Data on SeS (P2): pressure and the resulting band gap

This section records a search for the pressure that brings the band gap of SeS (P2) to 0.879 eV, with a tolerance of 0.030 eV. All runs use PBE in VASP 6.6.1. The geometries were taken from an earlier relaxation with PBE+D3(BJ). Calculations are available only at the following settings: 0, 1.5, 3 and 4.5 GPa.

The first setting tried is 3 GPa, and the value there is 0.464 eV. This is too low, and one run does not show which way to move, so a second run is made at 1.5 GPa. It gives 0.640 eV. On a straight line through the two latest runs, the target falls at about -0.5 GPa. At 0 GPa, the nearest setting, the value is 0.870 eV. This is within the tolerance, and the search ends after three runs.